The aim is to find, among 13 crystals that contain barium, one whose effective electron mass equals 0.715 mₑ within 0.020 mₑ. Candidates are calculated one at a time with PBEsol, using FLEUR MaX-R8.1. Structural relaxation had been carried out with r2SCAN before the present calculations.

Earlier calculations provide the band gap of each candidate, listed as follows.

```
candidate          structure  band gap (eV)
Ba2TaAsO6              Fm-3m            2.3
KBaHfNbO6              F-43m            2.4
BaSrZrTiO6             F-43m            2.4
BaSiO3      cubic perovskite            1.5
BaCaTi2O6             P4/mmm            1.8
BaTiO3      cubic perovskite            1.8
Ba2TiPbO6             P4/mmm            0.8
Ba2TaAlO6              Fm-3m            3.6
BaPtS3              P6_3/mmc            0.6
BaSr5O6                P-62m            2.8
BaTiSO2               P4/mmm            0.6
BaCaZrTiO6             F-43m            2.4
BaSrPb2O6               Imm2            0.3
```

For crystals that contain barium, earlier results indicate that the effective electron mass is mostly larger where the band gap is larger. This trend guides the search.

For BaSrPb2O6, the first candidate, the effective electron mass comes out as 0.474 mₑ. Since the result falls short of the target, the next candidate has a larger band gap. This is BaCaTi2O6 (1.8 eV), which gives 0.563 mₑ. This is below the target, so a crystal with a larger band gap is next: BaSr5O6, with 2.8 eV. It gives 0.706 mₑ. With a result matching 0.715 mₑ, this crystal is the one sought, identified after three runs.